Target: a transverse strain of -0.55 % for HfRhGe (P-62m), give or take 0.07 %. The setting to find is the strain along [0001] under uniaxial stress. Calculations are done with r2SCAN in VASP. The available settings are -2, -1, +1 and +2 %. There are no runs at any other setting.

We start at +2 %. That gives -0.71 %. Current value: too low. The physics says that a crystal that is stretched in one direction usually shrinks across it, so the next setting is +1 %, and it yields -0.37 %. No available setting hits -0.55 % within the tolerance. The two neighbours +1 % and +2 % bracket it, and of these +2 % is closer, at -0.71 %. Linear interpolation between them puts the target at about +1.5 %.